## Strain along [110] under uniaxial stress as a means of setting the volume per atom of Co3NiSi8 (I4/mmm)

This section determines the strain along [110] under uniaxial stress at which Co3NiSi8 (I4/mmm) attains a volume per atom of 12.875 Å³, within 0.005 Å³, using PET-OMat-S calculations carried out in UPET 0.3.1. Calculations are available at -0.75, 0, +0.75 and +1.5 % and at no other settings.

Starting at 0 % gives a value of 12.839 Å³. So far the result is too low. It is known that stretching a crystal usually gives it more volume, and this points the search toward +0.75 %. The value there is 12.877 Å³. That is close enough to the target of 12.875 Å³, so no further run is needed. If the runs are interpolated, the setting for exactly 12.875 Å³ comes out at about +0.711 %.